# Screening of crystals that contain oxygen for maximum zone-centre phonon frequency without LO shift

The aim is to find, among 10 crystals that contain oxygen, one with a maximum zone-centre phonon frequency without LO shift of 2474.4 cm⁻¹ to within 10.0 cm⁻¹. Candidates are calculated one after another using HSE06+D3 in VASP.

Each candidate's mean nearest-neighbour distance, from earlier calculations, appears in the table below.

| candidate | mean nearest-neighbour distance (Å) |
|---|---|
| N2O (Pnma) | 1.15 |
| CO2 (R-3c) | 1.16 |
| CO (Pnma) | 1.13 |
| CO2 (Cmce) | 1.16 |
| CSO (R3m) | 1.29 |
| CO2 (Pnma) | 1.16 |
| Au2C2SN2O (Pm) | 1.45 |
| H4CN2O (P-42_1m) | 1.07 |
| CO2 (P4_2/mnm) | 1.16 |
| CO2 (Pa-3) | 1.16 |

For crystals that contain oxygen, earlier results indicate that the maximum zone-centre phonon frequency without LO shift is mostly lower where the mean nearest-neighbour distance is larger. This trend guides the choice. The search starts with CSO, whose maximum zone-centre phonon frequency without LO shift is found to be 2102.5 cm⁻¹. The value is below the target. Moving to a smaller mean nearest-neighbour distance, the search turns to CO2 (R-3c) (1.16 Å), which gives 2469.0 cm⁻¹. The result matches the target of 2474.4 cm⁻¹ within the tolerance, so this is the crystal that was looked for.